# Selecting among crystals that contain tungsten by formation energy

Among 13 crystals that contain tungsten, one with a formation energy of −1.044 eV/atom is wanted, to within 0.040 eV/atom. The formation energy is obtained for each candidate in turn with PBE+D3(BJ), using the unnamed code.

Known values of mean atomic mass for the candidates are as follows.

```
candidate   structure  mean atomic mass (u)
Ti2W2SeS7          Pm                 63.90
NbW3Se6S2          Cm                 98.53
Nb2WMoS8         Pmm2                 60.17
CrWO6              Pm                 41.48
ReW2MoS8        P-6m2                 75.53
TaW3Se6S2        P3m1                105.87
W4MoSn3S16      P-6m2                 70.85
W3MoTe8            Pm                139.02
ReW3Se8         P-6m2                114.12
WTe2           Pmn2_1                146.35
VW2Se2S4           Cm                 78.31
TaNbWSe4S2         Cm                 93.08
TiReWMoS8        Pmm2                 64.20
```

In earlier results for crystals that contain tungsten, a higher formation energy was mostly found where the mean atomic mass was higher. This relation, limited to crystals that contain tungsten, is used to select candidates.

The search starts with TiReWMoS8, which gives −0.913 eV/atom.

Too high, so the search moves to a lower mean atomic mass. Nb2WMoS8, at 60.17 u, yields −1.073 eV/atom.

The search therefore ends here, after two runs, with this crystal as the answer.